To find which of 11 crystals of four elements has a formation energy of -2.41 eV/atom within 0.09 eV/atom, we run PBE calculations in the unnamed plane-wave code, one candidate at a time.

Each candidate's volume per atom has been calculated before, and the values are gathered here.

```
candidate            volume per atom (Å³)
Si2GeSn3N8 (Pm)                      14.1
CsLiAuCl3 (Ama2)                     31.4
NaLi3Al4O8 (C2)                      11.4
CdSn2Te2Se (P3m1)                    29.7
Sc2Zn2CdO6 (R3m)                     13.2
Ca2TiRuO6 (P4/mmm)                   11.8
Li4CuAgAs2 (R3m)                     14.7
CdHgTeS (R3m)                        31.4
Co5Pd3Si2Ge2 (Pmm2)                  12.6
TiSi2CO8 (C2)                        12.8
AlGaPN (R3m)                         15.7
```

Earlier results for crystals of four elements show that those with a larger volume per atom mostly have a higher formation energy, which helps guide the choice here.

1. The search opens with CdHgTeS, and its formation energy is -0.29 eV/atom.
2. The last result is too high, which points to a crystal with a smaller volume per atom. For Li4CuAgAs2, with 14.7 Å³, we get -0.47 eV/atom.
3. With the result above the target, we try NaLi3Al4O8, whose volume per atom of 11.4 Å³ is smaller. Its result is -2.66 eV/atom.
4. From a linear estimate based on the last two results, the target lies at a volume per atom of about 11.8 Å³. Among those left, Ca2TiRuO6 is nearest (11.8 Å³) and gives -2.39 eV/atom.

That settles it: this is the crystal the search set out to find.